Goal: among 8 crystals of four elements, find one with a mean nearest-neighbour distance of 2.037 Å (tolerance 0.020 Å). Each candidate is calculated separately in VASP at the B1WC level. The mean atomic mass, already known, is listed for each candidate:

| candidate | mean atomic mass (u) |
|---|---|
| MgAg2GeSe4 (I-4) | 79 |
| ScAlGa2O6 (R3) | 31 |
| Ba2TaGaO6 (Fm-3m) | 62 |
| NaAl2AgSe4 (I-4) | 63 |
| ZnCdSn2O6 (R3) | 51 |
| Ba2TaAlO6 (Fm-3m) | 58 |
| Sn4TeSeS6 (R3m) | 73 |
| Sr6Si2SO (C2/m) | 63 |

Guide for the choice: in earlier results for crystals of four elements, mean atomic mass and mean nearest-neighbour distance mostly rise together.

For Sr6Si2SO, taken first, the mean nearest-neighbour distance is 2.691 Å. The result is above target. Next comes ScAlGa2O6, whose mean atomic mass is lower at 31 u, and it gives 1.914 Å. The result lies below the target. The next candidate therefore has a higher mean atomic mass: ZnCdSn2O6, at 51 u, which gives 2.050 Å. This is the crystal that was looked for, so the search stops here.